We searched 16 point defects in crystals that contain phosphorus for one with a maximum gap near the Fermi level of 4.809 eV, within 0.040 eV, computing the maximum gap near the Fermi level of each candidate in turn with PBE in the unnamed code.

The distance to the site's neighbours of every candidate is available from earlier calculations and is collected here.

| candidate | crystal structure | defect | mean distance to neighbours (Å) |
|---|---|---|---|
| Ga3AsP2 | Cm | 16.7% Hg | 2.55 |
| Ga5As4P | R3m | Zn-doped, cell of 30 atoms | 2.44 |
| NaSnP | P6_3mc | Bi-doped, cell of 24 atoms | 2.70 |
| Ga3As2P | P3m1 | Se-doped, +0.5% biaxial strain in the (0001) plane, cell of 24 atoms | 2.60 |
| InP | wurtzite | Ge-doped, cell of 36 atoms | 2.45 |
| Al7InAs2P6 | C2 | Ge-doped, cell of 32 atoms | 2.48 |
| Y3ZnTlP4 | P-43m | Mg-doped, cell of 36 atoms | 2.79 |
| ZnSnP2 | P-4m2 | Te-doped, cell of 32 atoms | 2.79 |
| Al2GaP3 | Cm | Sn-doped, cell of 24 atoms | 2.57 |
| Ca2Be4As3P | Cm | Se-doped, cell of 50 atoms | 2.42 |
| AlGa5P6 | P3m1 | Zn-doped, cell of 48 atoms | 2.37 |
| Ga5InP6 | Cm | As-doped, cell of 24 atoms | 2.50 |
| AlGa4P5 | Imm2 | 20% C | 2.06 |
| CsPH2O4 | P2_1/m | Si-doped, cell of 32 atoms | 1.64 |
| GaAlP2 | R3m | As-doped, cell of 28 atoms | 2.44 |
| SnP2O7 | P-1 | As-doped, cell of 40 atoms | 2.28 |

Since point defects in crystals that contain phosphorus with a larger distance to the site's neighbours have mostly shown a smaller maximum gap near the Fermi level in earlier results, the candidates are chosen with this in mind.

The search began with Sn-doped Al2GaP3, with a result of 1.120 eV.

The result is under the target, so the next choice was Si-doped CsPH2O4, with its smaller distance to the site's neighbours of 1.64 Å. It gives 4.834 eV.

This is within the tolerance, so the crystal sought has been found after two runs.